A target work function among films that contain silicon

I searched 12 films that contain silicon for a work function of 4.476 eV, allowing 0.050 eV either way, calculating one candidate at a time with LDA in Quantum ESPRESSO 7.5.

Here are the candidates with their mean nearest-neighbour distance, as found in earlier calculations:

```
candidate          crystal structure                     film  mean nearest-neighbour distance (Å)
LaSi(001)                       Pnma                    8.9 Å                               2.7428
TiSi(001)                       Pnma                   12.3 Å                               2.4312
Ti4CuSi3(001)                      –  10 Å, Cu at the surface                               2.4193
Y2Ni2SiTe(11-20)                 R3m                    6.4 Å                               2.4651
TiVCo2Si2(010)                P2_1/m                    5.4 Å                               2.2782
Ba3La2Si10(11-20)                  –  10 Å, La at the surface                               2.6835
MnFe2Si(110)                 Heusler                    5.8 Å                               2.3203
PdSi(001)                       Pnma                    9.1 Å                               2.3980
WMoSi4(100)                     C2/m                   11.7 Å                               2.5308
NbSiC2(10-10)                 P6_3mc                    8.3 Å                               1.9095
Ti4AlSi3(001)                      –  10 Å, Al at the surface                               2.4620
TiSi2(001)                      Fddd                   10.6 Å                               2.4949
```

Earlier results show that, among films that contain silicon, a larger mean nearest-neighbour distance mostly goes with a smaller work function. This guided which candidate I tried next.

The first candidate was TiVCo2Si2(010). Its work function came out as 4.939 eV. The result was above the target, so the next run was Y2Ni2SiTe(11-20), with its larger mean nearest-neighbour distance of 2.4651 Å. It gave 3.675 eV. A linear estimate from the last two results points to a mean nearest-neighbour distance of about 2.3467 Å. Among those left, MnFe2Si(110) with 2.3203 Å comes closest, and its result was 5.131 eV. A straight line through the last two results puts the target at a mean nearest-neighbour distance of about 2.3854 Å. Of the candidates left, PdSi(001) comes nearest with 2.3980 Å, and it gave 4.887 eV. Since the result was too high, the next candidate needed a larger mean nearest-neighbour distance. I chose Ti4AlSi3(001), with 2.4620 Å, and got 4.444 eV. Since this result is within the tolerance, I stopped here. This is the crystal the search was for.